## Finding the biaxial strain in the (0001) plane that gives WMoSiC (P3m1) a chosen density

We ask at which biaxial strain in the (0001) plane the density of WMoSiC (P3m1) reaches 10.407 g/cm³, within 0.030 g/cm³, and answer with PBE calculations in CP2K 2026.2. We treat the settings as a discrete list: -2, -1, 0, +1 and +2 %. A run at any value outside this list is not possible.

We begin at −1 %, which gives 10.672 g/cm³. The value so far is too high. Since stretching a crystal usually lowers its density, we move to +1 %, which gives 10.395 g/cm³. This is within the tolerance, so the search stops here. Exactly 10.407 g/cm³ corresponds, by interpolation between the runs, to about +0.91 %.